The aim is to find the biaxial strain in the (010) plane at which Ge2TeSe (Cm) has a density of 5.67 g/cm³, within 0.02 g/cm³. The runs were made with SevenNet-l3i5 in SevenNet 0.13.0. Runs are possible at -2, -1, 0, +1 and +2 %, and not at any setting in between.

The search starts at -2 %, with a result of 5.77 g/cm³. It is known that stretching a crystal usually lowers its density. As the value obtained so far is too high, the search moves to 0 %, and the result there is 5.60 g/cm³.

Following a straight line through the last two runs, the target lies near -0.8 %. The next run uses -1 %, the nearest setting, and gives 5.68 g/cm³. This meets the target of 5.67 g/cm³ within the tolerance, and no further runs are needed.